At what pressure does the band gap of H2SeO3 (P1) reach 4.019 eV, within 0.020 eV? We answer this with LDA calculations in GPAW 26.7.0. All structures used here were relaxed beforehand with r2SCAN+D3(BJ). Runs are limited to 0, 2, 4 and 6 GPa, and no intermediate settings are available.

At 6 GPa, the starting point, the result is 3.920 eV. At the extreme setting used first, the value was too low. Settings on one side are therefore the only ones left, and 2 GPa was tried next. It gave 4.123 eV. From the last two runs, a linear estimate puts the target at roughly 4.0 GPa. The run at 4 GPa, the nearest available setting, gives 4.007 eV. With this, the target of 4.019 eV is met within the tolerance, and the search stops here.